Using Quantum ESPRESSO 7.5 at the PBEsol level, I search 11 crystals that contain hafnium for a formation energy of -0.90 eV/atom, with a tolerance of 0.05 eV/atom, calculating one candidate at a time.

The mean atomic mass is already known for every candidate and is listed below.

```
candidate           mean atomic mass (u)
HfTiSi2 (Pmn2_1)                   70.63
HfPd2 (I4/mmm)                    130.44
Hf2Ta3V2C7 (R3m)                   77.56
Hf3Ru3BiAsP (P-6)                 128.17
ZrHfTiRuN4 (Pm)                    59.33
HfTi3 (Imm2)                       80.52
Hf2TiNbO8 (P-4m2)                  52.15
HfTa2C3 (Cmcm)                     96.07
ZrHfSiGe (Pm)                      92.61
Zr3HfCr2N6 (P-3m1)                 53.35
Zr3Hf2CN4 (R-3m)                   69.87
```

In earlier results for crystals that contain hafnium, candidates with a higher mean atomic mass mostly showed a higher formation energy. I choose the next candidate accordingly.

I begin with Zr3HfCr2N6 and find a formation energy of -1.19 eV/atom. With the result below the target, I move to Zr3Hf2CN4, whose mean atomic mass of 69.87 u is higher. The calculation gives -1.80 eV/atom. Against expectation, Zr3Hf2CN4 moves the result away from the target. The mean atomic mass clearly does not tell the whole story. Since the value is too low, the next candidate should have a higher mean atomic mass. I take HfTa2C3 (96.07 u), which yields -0.81 eV/atom. A straight line through the last two results puts the target at a mean atomic mass of about 93.69 u. Of the remaining candidates, ZrHfSiGe (92.61 u) comes closest and gives -0.88 eV/atom. This crystal is the one sought, as its value is close enough to -0.90 eV/atom to meet the tolerance.